For Ge5Sn (C2/m), the question was at which biaxial strain in the (001) plane its mean nearest-neighbour distance would equal 2.4979 Å, to within 0.0007 Å. Runs with PET-MAD-S 1.6 in UPET 0.3.1 were made to answer it. Runs were possible at -1, -0.5, 0, +0.5 and +1 % and at no intermediate or further settings.

The first value obtained, at 0 %, was 2.4905 Å. The value so far was too low. Since stretching a crystal usually moves its atoms apart, the next run used +1 %, which gave 2.4977 Å. Since this fell within the tolerance, the search stopped after two runs.